For TaWMo2Se8 (Pmm2), the biaxial strain in the (010) plane is varied until the volume per atom is within 0.050 Å³ of 20.410 Å³. The runs use PBE+D3(BJ) in VASP 6.6.1. No runs can be made at settings other than 0, +1, +2 and +3 %.

The first run, at 0 %, gives 20.082 Å³.

The next run uses +1 % and gives 20.415 Å³. It was chosen because the value so far is too low and stretching a crystal usually gives it more volume. This meets the target within the tolerance. The search ends after two runs.